This search concerns Rh (fcc): which pressure brings its volume per atom to 13.824 Å³, within 0.030 Å³? Each run is a calculation with GFN1-xTB in tblite 0.8.0. Only the settings 0, 3, 6 and 9 GPa are available for runs.

The initial run at 3 GPa gives a value of 14.025 Å³.

It is known that pressure lowers the volume per atom. With the current value too high, this points to 6 GPa as the next setting, which gives 13.833 Å³.

This value meets the tolerance, and no further runs are needed.